The aim was to find the biaxial strain in the (0001) plane that brings the density of NiCu (R-3m) to 9.670 g/cm³, within 0.020 g/cm³. The calculations used PBEsol in GPAW 26.7.0. Only the settings -3.6, -2.4, -1.2 and 0 % can be computed.

We started at 0 % and obtained 9.368 g/cm³. So far the result is too low. It is known that stretching a crystal usually lowers its density. The search therefore moves to -2.4 %. There the value is 9.680 g/cm³. This lies within the tolerance of the target value. No further runs are needed. An interpolation between the runs places the exact value of 9.670 g/cm³ at about -2.32 %.